**Solution: tuning the mean nearest-neighbour distance of GaIn3Te4 (I422) through the biaxial strain in the (001) plane**

Problem: at which biaxial strain in the (001) plane does the mean nearest-neighbour distance of GaIn3Te4 (I422) reach 3.029 Å, within 0.001 Å? I answer this with PBE calculations in GPAW. The settings available to me are 0, +1.5, +3 and +4.5 %, and nothing in between.

The first run, at +4.5 %, gives 3.020 Å. Starting from the extreme setting gave a value that is too low, so I move inward to +3 %. The result is 3.024 Å. From the last two points, a straight line gives roughly +1.1 %. The closest setting I can use is +1.5 %, and it gives 3.029 Å. I am now within the tolerance of the target and stop after three runs.